Target for this search: an electron affinity of 3.6 eV, within 0.1 eV, among 15 films with (11-20) faces. The candidates are calculated one by one with PBE in CP2K 2026.2. The structures used here are those obtained from a relaxation with r2SCAN. The table below lists the band gap of the candidates, taken from previous calculations.

```
candidate          crystal structure             film  band gap (eV)
GaInSb2(11-20)                   R3m            6.8 Å           0.15
BaNa2S2(11-20)                 P-3m1            9.1 Å           2.40
GaIn2Sb2As(11-20)               P3m1            6.6 Å           0.28
Y2ScAlO6(11-20)                P-6m2            7.1 Å           3.22
Hg5Te2S3(11-20)                  R3m            4.4 Å           1.60
AlGaIn3Sb5(11-20)                R3m            6.8 Å           0.22
BaAgBi(11-20)               P6_3/mmc            4.9 Å           0.85
Si3Ge2Sn(11-20)                 P3m1  8.1 Å, H-capped           1.22
HgSe(11-20)                 wurtzite            4.4 Å           1.53
Al3SbAs2(11-20)                 P3m1            8.3 Å           0.99
LuGaO3(11-20)                    R3c            8.1 Å           2.55
GaIn4P5(11-20)                   R3m            8.2 Å           1.40
KSrCO3F(11-20)                 P-6m2            5.2 Å           3.46
MgSiN2(11-20)                   R-3m            8.5 Å           2.50
MgZnSe2(11-20)                  P3m1           10.4 Å           2.29
```

The choice is guided by a trend seen in earlier results for films with (11-20) faces: where the band gap is larger, the electron affinity is mostly smaller. For GaIn4P5(11-20), the first candidate, the calculation gave 3.9 eV. The value lies above the target. The next calculation was for HgSe(11-20), which has a larger band gap (1.53 eV), and the result was 4.0 eV. The result for HgSe(11-20) moved away from the target, contrary to the rule of thumb. The band gap is evidently not the sole factor. The search continues. As the value is too high, the search moved to a larger band gap, choosing MgZnSe2(11-20) (2.29 eV). The calculation gave 3.6 eV. This identifies the crystal in question, and no further candidates were examined.